Calculations with r2SCAN in the unnamed code were used to locate the biaxial strain in the (001) plane at which the strain normal to the plane of Hf2Ge (I4/mcm) came to −1.1 %, within 0.1 %. Only the settings -2.4, -1.2, +1.2 and +2.4 % were available for the calculations.

The search began at −1.2 %, which gave 0.6 %. It is known that a crystal that is stretched in a plane usually gets thinner across it. As the current value was too high, +2.4 % was tried next and yielded −1.1 %. This value fell within the tolerance, so the search was concluded after two runs.